The goal is the share of I replaced by Br at which RbI (rock salt) has a Debye temperature of 129.9 K, to within 1.0 K. Each run uses PET-OMAD-S in UPET 0.3.1. Only 0, 25, 50, 75 and 100 % are open to calculation.

The first setting tried is 50 %. It yields 121.6 K. This is too low. With a single run the direction is unknown, so we test 75 % and get 130.0 K. Close enough to the target of 129.9 K. The search ends after two runs. Between the runs, interpolation gives about 74.7 % for exactly 129.9 K.